Which pressure brings the mean nearest-neighbour distance of La2ScTiO6 (P4/mmm) to 2.125 Å, give or take 0.001 Å? The calculations below, done with PET-OMat-S in UPET 0.3.1, settle it. The available runs are at 0, 2, 4 and 8 GPa, and computing at any other setting was not possible.

At 4 GPa, the first calculation comes out at 2.139 Å. So far the result is too high, and pressure usually brings the atoms closer together. That points to 8 GPa, and running it gave 2.126 Å. That matches 2.125 Å within tolerance, so the search is done.